### Search among crystals of space group Imma for a target effective electron mass

We searched 10 crystals of space group Imma for one with an effective electron mass of 0.40 mₑ (within 0.02 mₑ). Candidates were calculated one after another with r2SCAN in VASP. From earlier calculations we had the following values of band gap for the candidates.

| candidate | band gap (eV) |
|---|---|
| BaHfTi2O7 | 3.0 |
| Ca3SiS | 0.9 |
| ZrSnS4 | 0.7 |
| TiSnS4 | 0.3 |
| LiBiTeO6 | 0.7 |
| Cd2AgCCl | 1.4 |
| Hf2GeN4 | 1.4 |
| LiTaTeO6 | 3.0 |
| HfSnS4 | 0.8 |
| LiBiI4 | 2.0 |

Earlier results for crystals of space group Imma showed that those with a larger band gap mostly have a larger effective electron mass. This guided the choice of candidates.

1. First calculated was TiSnS4, with an effective electron mass of 0.24 mₑ.
2. The result fell short of the target, so we went to HfSnS4, whose band gap of 0.8 eV is larger. It gave 0.24 mₑ.
3. This was too low, so a crystal with a larger band gap came next: Cd2AgCCl, whose band gap is 1.4 eV. It gave 0.25 mₑ.
4. The value was below the target. We moved to a larger band gap and took LiBiI4 (2.0 eV), which gave 0.39 mₑ.

It was within the tolerance, so this crystal was the one sought and the search stopped.